Finding the biaxial strain in the (100) plane that gives WMoSeS3 (Cm) a chosen density

The aim is a density of 6.91 g/cm³ for WMoSeS3 (Cm), within 0.02 g/cm³, and the setting to vary is the biaxial strain in the (100) plane. Each run is a PET-MAD-S 1.6+D3(BJ) calculation in UPET. My calculations are limited to the following settings: -3, -2, -1 and 0 %.

At −2 % I obtain 7.02 g/cm³. The current result is too high. I use the fact that stretching a crystal usually lowers its density, so −1 % is the natural next step. It gives 6.91 g/cm³. That meets the target 6.91 g/cm³ within the tolerance, and I stop.